This memo tracks a search over 8 crystals that contain lead. Target formation energy: -2.0964 eV/atom, within 0.0700 eV/atom. Runs use r2SCAN in VASP 6.6.1, one crystal at a time.

The mean atomic mass of each candidate is already known:

\begin{tabular}{lr}
\hline
candidate & mean atomic mass (u) \\
\hline
Pb4TeSe2S (C2/m) & 143 \\
WPbO4 (P2\_13) & 76 \\
Sn4PbTe4Se (I4/mmm) & 127 \\
ZnPb3Se4 (Pm-3m) & 125 \\
SnPb2Se3 (P-3m1) & 128 \\
CaZr2PbO6 (P4/mmm) & 53 \\
GeSnPb3 (Cm) & 163 \\
Zn3PbTe4 (P-43m) & 114 \\
\hline
\end{tabular}

Guide for the choice: among crystals that contain lead, a higher mean atomic mass has mostly come with a higher formation energy in earlier results.

The first run is on ZnPb3Se4. It gives -0.5212 eV/atom. Too high. We choose WPbO4, with a lower mean atomic mass of 76 u. It gives -2.0522 eV/atom. This is the crystal that was looked for. The search ends after two runs.